The aim is to find the share of P replaced by C at which the linear thermal expansion coefficient at 300 K of MoP (WC type) equals 4.65 ×10⁻⁶/K to within 0.04 ×10⁻⁶/K. Calculations were performed with PET-OMAD-S in UPET. The computed settings are restricted to 0, 33.3, 66.7 and 100 %.

The first run, at 0 %, gives 6.40 ×10⁻⁶/K. A value that is too high at the very end of the range leaves only the settings on one side to be tried, and the search accordingly moved to 66.7 %, where the result was 4.76 ×10⁻⁶/K. The target has not yet been reached in this direction. A run further on, at 100 %, gives 4.58 ×10⁻⁶/K. Between the adjacent settings 66.7 % and 100 % the result passes the target of 4.65 ×10⁻⁶/K, but at neither setting is it within the tolerance. The best available setting is 100 % (4.58 ×10⁻⁶/K). Interpolating linearly gives approximately 87 %.